The aim is to find which of 12 crystals that contain vanadium has a mean nearest-neighbour distance of 1.969 Å, within 0.030 Å. The mean nearest-neighbour distance is calculated with PBE in VASP, one candidate at a time. Before the search, the mean atomic mass of all candidates is known. The values are given below.

| candidate | structure | mean atomic mass (u) |
|---|---|---|
| HfV3O8 | Cmmm | 38.28 |
| Hf3V2N5 | R-3m | 70.74 |
| TiVO4 | Pmc2_1 | 27.13 |
| HfVO4 | P-42_1m | 48.90 |
| TiVGe2 | Cmmm | 61.02 |
| VPdGe | P4/nmm | 76.66 |
| VMn | CsCl type | 52.94 |
| Zr4Ti3VSi8 | Pm | 49.01 |
| V6PtSi | Pm-3 | 66.10 |
| La2VMnO6 | P4/mmm | 47.97 |
| VGaC2 | P3m1 | 36.17 |
| LiVS2 | P-3m1 | 30.50 |

In earlier results for crystals that contain vanadium, those with a higher mean atomic mass mostly had a larger mean nearest-neighbour distance. The search relies on this trend when choosing candidates.

1. The first candidate is V6PtSi, whose mean nearest-neighbour distance comes out as 2.422 Å.
2. This is too high, so the next candidate should have a lower mean atomic mass: HfV3O8, with 38.28 u. It gives 1.944 Å.

This is close enough to the target of 1.969 Å, and the search among the crystals ends here.